# Step by step: choosing the pressure for a wanted mean nearest-neighbour distance in TiCrAlC (P3m1)

For TiCrAlC (P3m1), we looked for the pressure at which the mean nearest-neighbour distance was 2.183 Å, give or take 0.002 Å. We ran SevenNet-l3i5 in SevenNet 0.13.0 at one setting after another. We could only run calculations at 0, 2, 4 and 6 GPa, so we limited the search to these settings.

The first run, at 0 GPa, gave 2.199 Å. We were too high at this stage. Since pressure usually brings the atoms closer together, we moved to 4 GPa, on the side that should correct this. That run gave 2.180 Å. With the target between the results at 0 GPa and 4 GPa, we chose 2 GPa as the next setting. It gave 2.189 Å. The search ended without a setting that worked. The target of 2.183 Å lay between the results for 2 GPa and 4 GPa, which were neighbours among the available settings, but neither result was within the tolerance. The closer one was 4 GPa, with 2.180 Å. A straight line between the two results reached the target at about 3.3 GPa.